The search covers 14 crystals that contain tungsten, looking for a formation energy of -0.65 eV/atom within 0.10 eV/atom. I calculated the formation energy for one candidate at a time, with PBEsol in VASP. From earlier calculations, the mean nearest-neighbour distance of each candidate is already known:

| candidate | structure | mean nearest-neighbour distance (Å) |
|---|---|---|
| W2Mo5 | C2/m | 2.71 |
| WSb2S6 | Aea2 | 2.35 |
| Ti3W2Si3 | P6_3/mcm | 2.53 |
| WMoSe6 | P2_1 | 2.39 |
| Ag2WGeSe6 | R3 | 2.48 |
| HfW5N6 | P-6m2 | 2.16 |
| NbV2WO8 | Imm2 | 1.95 |
| TiWCN | Cm | 2.10 |
| WN | P6_3/mmc | 2.16 |
| Nb2WCN2 | Pm | 2.07 |
| RuWMo2 | Heusler | 2.69 |
| Ta5W | P2/m | 2.80 |
| ZrHfW2O8 | C222 | 2.00 |
| NbW2MoSi6Ge2 | Pm | 2.62 |

For crystals that contain tungsten, earlier results suggest a trend: the mean nearest-neighbour distance and the formation energy tend to rise together, so those with a larger mean nearest-neighbour distance mostly have a higher formation energy. This guides which one to pick.

1. The search begins with W2Mo5. Its formation energy is 0.00 eV/atom.
2. The value is too high. Going to a smaller mean nearest-neighbour distance leads to Ti3W2Si3 at 2.53 Å, which gives -0.63 eV/atom.

This is close enough to the target of -0.65 eV/atom, so the search ends here, after two runs.